The question was what pressure brings the band gap of GaInN2 (P3m1) to 0.82 eV, give or take 0.01 eV. I searched for the answer with r2SCAN in VASP. Runs are possible only at 0, 2, 4, 6 and 8 GPa.

I began with 0 GPa, which gave 0.66 eV. The value from my first run was too low, and that run had used the last setting available in that direction. That left one side only, so I tried 4 GPa and got 0.75 eV. The last two runs, joined by a straight line, point to about 7.1 GPa. I went with 8 GPa, the closest I could do, which gave 0.82 eV. This is close enough to 0.82 eV, and the search ended with that run.